For ZrTi3Si3Ge (Pm), the biaxial strain in the (001) plane was sought at which the mean nearest-neighbour distance equalled 2.5459 Å to within 0.0030 Å. The runs used PBEsol in VASP. Only the settings 0, +1.2, +2.4 and +3.6 % were available for the runs.

The first run, at 0 %, gave 2.5101 Å.
The run left the value too low. As stretching a crystal usually moves its atoms apart, the setting was moved to +2.4 %, and the result was 2.5459 Å.
This value was accepted as within the tolerance, which ended the search.